**Crystals of two elements with a desired Young's modulus**

This search identifies, among 14 crystals of two elements, a crystal whose Young's modulus equals 147.5 GPa within 10.0 GPa, calculating one candidate at a time (optPBE-vdW, VASP 6.6.1). Each candidate's volume per atom, taken from earlier calculations, is listed in the table.

| candidate | structure | volume per atom (Å³) |
|---|---|---|
| MgO | rock salt | 9.560 |
| MnAl2 | P4/mmm | 16.124 |
| CO2 | P4_2/mnm | 14.615 |
| MnGa2 | P4/mmm | 16.223 |
| VN | rock salt | 8.819 |
| CaO | rock salt | 14.153 |
| PbO | rock salt | 18.378 |
| CO | rock salt | 8.067 |
| CdO | rock salt | 13.743 |
| BaO | rock salt | 21.660 |
| Ge3C | P-4m2 | 17.733 |
| BeO | rock salt | 6.127 |
| MnIn2 | P4/mmm | 21.796 |
| Mn2Al | I4/mmm | 11.621 |

Earlier results show that crystals of two elements with a larger volume per atom mostly have a lower Young's modulus. The selection follows this trend.

We start with MnAl2, whose Young's modulus comes out as 171.6 GPa.

This is too high, so a crystal with a larger volume per atom follows: Ge3C (17.733 Å³), giving 150.7 GPa.

This crystal is the one sought, and the search ends.